For W3SeS5 (Cm), we want the biaxial strain in the (001) plane that gives a band gap of 0.75 eV within 0.01 eV. Calculations with LDA in VASP settle this. The structures used here come from an earlier relaxation with PBE+D3(BJ). The set of possible settings is limited to 0, +1, +2 and +3 %.

At 0 %, the first result is 0.80 eV.

Since the first run already used a setting at the edge of the range and gave too high a value, only one direction is left. The run with +1 % gives 0.78 eV.

We are closer, but not there yet. Going further, to +2 %, gives 0.75 eV.

The result lies within the tolerance, and the search is done after three runs.